Using Quantum ESPRESSO with PBE, I determine at which pressure the minimum direct gap of AlAs (zinc blende) is 1.844 eV, to within 0.020 eV. I can run the calculations only at the following settings: 0, 1, 2 and 4 GPa.

At 0 GPa, the first calculation yields 1.734 eV. Because the starting setting was already at the edge of the range and its result was too low, the search can only move in one direction. I take 2 GPa and obtain 1.952 eV.

I estimate the target at about 1.0 GPa with a straight line through the previous two runs. Running at 1 GPa, the nearest setting, I obtain 1.846 eV. With this the target is met, and I close the search after three runs.